We want to find the biaxial strain in the (0001) plane at which ScIn3N4 (P3m1) has a mean nearest-neighbour distance of 2.1214 Å, allowing a tolerance of 0.0010 Å. The calculations use PBEsol in GPAW. Only the settings -1.6, -0.8, 0, +0.8 and +1.6 % were available for the runs.

A first calculation at 0 % gives a value of 2.1271 Å. With the value too high, the choice of the next setting follows from the fact that stretching a crystal usually moves its atoms apart. Accordingly, -0.8 % is tried next, and it yields 2.1213 Å. This is within the tolerance of the target, so the search ends here.